This section determines the pressure at which the volume per atom of SiO2 (rutile) reaches 7.77 Å³, within 0.02 Å³. The answer is obtained from PBEsol calculations in VASP. The available runs are restricted to the settings 0, 4, 8 and 16 GPa.

Starting at 0 GPa, the calculation returns 7.87 Å³. The last value was too high. Because pressure lowers the volume per atom, the search continued at 8 GPa, where the value is 7.66 Å³. A straight line through the last two runs reaches the target at about 3.8 GPa. The nearest available setting is 4 GPa, which gives 7.76 Å³. With this result the target of 7.77 Å³ is met within the tolerance, and the search ends.